**Choice of biaxial strain in the (0001) plane to reach a specified density for YInGe2Te5 (P3m1)**

Using Quantum ESPRESSO with rev-vdW-DF2, a series of runs is made to locate the biaxial strain in the (0001) plane at which the density of YInGe2Te5 (P3m1) matches 6.05 g/cm³ to within 0.01 g/cm³. It should be borne in mind that the workflow permits runs at -3, -2, -1 and 0 % alone.

Starting at −3 % yields 6.28 g/cm³.
The value so far is too high. Since stretching a crystal usually lowers its density, the next setting lies on the side this indicates, and −2 % gives 6.20 g/cm³.
Fitting a straight line to the last two results puts the target at roughly −0.1 %. The closest setting that can be used is 0 %, and it gives 6.05 g/cm³.
This is within tolerance of the target, so the search ends here.